**Finding the pressure that gives Cs2NaLaCl6 (P4/mmm) the wanted density**

At which pressure does the density of Cs2NaLaCl6 (P4/mmm) reach 3.697 g/cm³, within 0.040 g/cm³? To answer this I ran calculations with PBEsol in GPAW 26.7.0. Runs are possible only at the following settings: 0, 2, 4, 6 and 8 GPa.

The first run, at 0 GPa, gave 3.244 g/cm³.

With the result too low, I relied on the fact that pressure raises the density. That points towards 2 GPa, which gave 3.518 g/cm³.

A linear estimate from the last two runs places the target at about 3.3 GPa. I ran the nearest available setting, 4 GPa, and obtained 3.723 g/cm³.

As this is within the tolerance, no further runs were needed. The search took three runs in total.